Volume per atom of SiGeSn2 (C2/m) as a function of biaxial strain in the (100) plane

The aim of this series of runs is to find the biaxial strain in the (100) plane at which the volume per atom of SiGeSn2 (C2/m) reaches 29.99 Å³, within 0.10 Å³. Each run is a PBE calculation in VASP 6.6.1. Because runs are possible only at 0, +1.5, +3 and +4.5 %, any setting outside this list lies beyond what the data set can address.

At 0 %, the starting point, the calculation yields 28.57 Å³. The result up to here was too low. Given that stretching a crystal usually gives it more volume, the appropriate next setting was +3 %, and it gave 29.94 Å³. This meets the target of 29.99 Å³ within the tolerance, and the search stopped after two runs in total.